Finding the pressure at which Al3GaSb4 (P-43m) reaches a target volume per atom

At which pressure does the volume per atom of Al3GaSb4 (P-43m) reach 28.542 Å³, within 0.100 Å³? Calculations with PBE in VASP 6.6.1 answer this. Runs can only be done at 0, 1.5, 3 and 6 GPa. Nothing in between is available.

At 0 GPa, the first calculation yields 30.195 Å³. We know that pressure lowers the volume per atom. With the value so far too high, the next setting to try is 3 GPa. It gives 28.589 Å³. This meets the tolerance, which ends the search after two runs.